# Finding a wanted shortest interatomic distance among crystals of the CdI2 type

Among 10 crystals of the CdI2 type, you look for a shortest interatomic distance of 2.730 Å, with a tolerance of 0.030 Å. The calculations run one by one in the unnamed plane-wave code with PBE+D3(BJ). For each candidate you already know the mean atomic mass, as listed here.

```
candidate  mean atomic mass (u)
PbO2                      79.73
GeI2                     108.81
SiO2                      20.03
SnSe2                     92.22
PtS2                      86.40
OsO2                      74.08
MnF2                      30.98
TiSe2                     68.60
HfO2                      70.16
TiS2                      37.33
```

The choice follows a trend from earlier results for crystals of the CdI2 type. Where the mean atomic mass is higher, the shortest interatomic distance is mostly larger as well.

You start with PtS2, which gives 2.395 Å.

That is too low, so the next candidate has a higher mean atomic mass: GeI2, with 108.81 u. It gives 2.999 Å.

A straight line through the last two results puts the target at a mean atomic mass of about 98.83 u. Of the candidates left, SnSe2 comes nearest with 92.22 u, and it gives 2.730 Å.

That matches the target of 2.730 Å, and the search ends after three runs.